Question: which of 8 crystals of space group Imm2 has an effective electron mass of 0.636 mₑ, within 0.010 mₑ? The effective electron mass is calculated one candidate at a time with WC in GPAW. Before the calculations, each structure was relaxed using PBEsol.

Known band gaps of the candidates, from earlier calculations:

\begin{tabular}{lr}
\hline
candidate & band gap (eV) \\
\hline
Si2SnPbO8 & 1.04 \\
Si2SnCO8 & 2.25 \\
Zn2BeS3 & 2.85 \\
HfSiGeSnO8 & 1.96 \\
HfSiGePbO8 & 0.77 \\
BaSrZr2O6 & 3.49 \\
AlGaInAs3 & 0.44 \\
Cd4HgS5 & 0.62 \\
\hline
\end{tabular}

The choice of candidates follows a trend seen earlier for crystals of space group Imm2. Those with a larger band gap mostly have a larger effective electron mass. First candidate: AlGaInAs3, effective electron mass 0.035 mₑ. To bring the value up, BaSrZr2O6 is chosen for its larger band gap (3.49 eV). Result: 0.640 mₑ. That is within the tolerance around the target of 0.636 mₑ, so this crystal is the answer. The search took two runs.